Here the aim is to adjust the pressure until the lattice parameter a of CuS (P4_2/mmc) comes within 0.0200 Å of 3.1731 Å. Each run is a calculation with PBE in Quantum ESPRESSO. In the present case, a calculation can be run at 0, 5, 10 and 20 GPa only.

To begin with, we try 0 GPa, and the result is 3.4896 Å. The current value is too high. From physics we expect the following: pressure usually shortens the lattice parameters. Following this, we continue with 5 GPa and obtain 3.3863 Å.

If we draw a straight line through the last two runs, it meets the target at roughly 15.3 GPa. We therefore take the nearest available setting, 20 GPa, and obtain 3.1695 Å. This is within the tolerance of the target, so the search ends here after three runs.

The table below lists all the runs described above, in the order in which they were carried out.

```
pressure (GPa)   a (Å)
0               3.4896
5               3.3863
20              3.1695
```